For VClO (single layer), we look for the biaxial strain in its plane that brings the ionisation energy to 6.075 eV, within 0.010 eV. The runs are done with r2SCAN in VASP. Runs can only be done at 0, +1.2, +2.4 and +4.8 %. Nothing in between is available.

The search begins at +1.2 %, with a result of 5.842 eV. The value is below the target. To find the direction, a second run is made at +4.8 %, giving 6.072 eV. That is close enough to the target of 6.075 eV, so the search stops here after two runs.